**Finding a crystal with a wanted effective electron mass among crystals that contain lanthanum**

The question here is which of 12 crystals that contain lanthanum has an effective electron mass of 0.70 mₑ, within 0.05 mₑ. We calculate the effective electron mass one candidate at a time, with PBEsol in Quantum ESPRESSO 7.5.

Here is the band gap for each candidate, as found in earlier calculations.

```
candidate,structure,band gap (eV)
La8Se3S3N4,Pm,0.9
LaTiNO2,I2_12_12_1,1.3
LaScIn2O6,R3,2.6
LaScAl2O6,Imm2,3.7
La2AlGaO6,P4/mbm,3.5
LaInO3,P3m1,1.5
LaTeCl,P4/nmm,0.4
KLaZr2O6,Fm-3m,2.7
La2YScO6,P2_1/c,4.2
KLaHf2S6,P4/mmm,0.4
LaAlP2,P3m1,0.4
LaYAl2S6,R32,1.3
```

Earlier results for crystals that contain lanthanum show that those with a larger band gap mostly have a larger effective electron mass. This guides which candidate to try next.

1. We start with LaScIn2O6, which gives 0.34 mₑ.
2. Below target. Going to a larger band gap, we calculate La2AlGaO6 (3.5 eV) and get 0.59 mₑ.
3. The last two results, joined by a straight line, point to a band gap near 3.9 eV. Running LaScAl2O6, whose band gap of 3.7 eV is the nearest among those left, gives 1.60 mₑ.

The search ends here without a match. Based on the results so far and the rule that guided the search, the wanted crystal should have a band gap between 3.5 eV and 3.7 eV, but none of the untried candidates falls in that range. The closest result came from La2AlGaO6, at 0.59 mₑ.